Tuning ZnSb (Pbca) to a set lattice parameter c through the pressure

Question: at which pressure does the lattice parameter c of ZnSb (Pbca) reach 7.8568 Å, within 0.0100 Å? Calculations with LDA in SIESTA answer it. Runs are available only at 0, 2, 4, 6 and 8 GPa.

Run 1 at 0 GPa gives 7.9251 Å. So far the value is too high. The search moves to 2 GPa because pressure usually shortens the lattice parameters. Result: 7.8501 Å. This meets the target of 7.8568 Å. No further runs.